We search 10 crystals of three elements for a degree of spin polarisation near the Fermi level of 75.1 %, within 2.0 %, calculating one candidate at a time with rVV10 in VASP 6.6.1. A relaxation with PBE preceded these calculations and fixed the structures. Below, the mean atomic mass is listed for each candidate. These values are already known.

```
candidate  structure  mean atomic mass (u)
Sr2Fe2O5      P4/mmm                    41
LaMnSi        P4/nmm                    74
CoNiSn2         Pmm2                    89
Mn2FeGe         Ama2                    60
Fe4Co3Ni      I4/mmm                    57
Co3Ni2Pd2        R3m                    72
Sr2Ni2O5      P4/mmm                    41
Sr2Co2O5      P4/mmm                    41
Zn2FePd       P4/mmm                    73
Mn3Co3Pt2       P4mm                    91
```

The choice of candidate follows a pattern seen earlier for crystals of three elements. Where the mean atomic mass is higher, the degree of spin polarisation near the Fermi level is mostly lower.

For Zn2FePd, calculated first, the result is 49.4 %. To raise the result, we choose Fe4Co3Ni, whose mean atomic mass of 57 u is lower. The calculation gives 72.9 %. The last value is too low. A lower mean atomic mass points to Sr2Fe2O5, at 41 u, which gives 73.7 %. Its value matches the target of 75.1 % within the tolerance, so this is the crystal the search looked for.